Biaxial strain in the (0001) plane required for a given volume per atom in NbN (NiAs type)

At what biaxial strain in the (0001) plane does the volume per atom of NbN (NiAs type) come to 10.59 Å³, within 0.02 Å³? Calculations with PBE in Quantum ESPRESSO 7.5 answer this. The runs are restricted to -0.8, 0, +0.8 and +1.6 %.

A first calculation at 0 % yields 10.72 Å³.

With the current value too high, the search moves to -0.8 %, because stretching a crystal usually gives it more volume. This setting gives 10.59 Å³. The target of 10.59 Å³ is thus met within the tolerance.